At which pressure does the density of ZnSn3O4 (P4mm) reach 6.42 g/cm³, within 0.05 g/cm³? Calculations with PBE+D3(BJ) in GPAW 26.7.0 answer this. Calculations are available only at the following settings: 0, 1.5, 3 and 6 GPa.

The search begins at 0 GPa, with a result of 5.92 g/cm³. The value so far is too low. Since pressure raises the density, the next run moves to 1.5 GPa, which gives 6.20 g/cm³. A straight line through the last two runs reaches the target at about 2.7 GPa. The nearest available setting is 3 GPa, which gives 6.42 g/cm³. With this value inside the tolerance, no further runs are needed.